For Hf2SnSe6 (Immm), the pressure is varied until the volume per atom equals 23.3 Å³ within 0.1 Å³. Each run is a PBE calculation in VASP 6.6.1. The accessible settings are limited to 0, 1, 2 and 4 GPa.

The first run, at 0 GPa, gives 24.6 Å³. Value so far: too high. Known behaviour: pressure lowers the volume per atom. Next setting: 1 GPa, result 24.2 Å³. The last two runs, joined by a straight line, give an estimate of about 3.2 GPa. The next run is at 4 GPa, the nearest setting available, and gives 23.2 Å³. The result meets the target of 23.3 Å³ within tolerance. The search ends after three runs.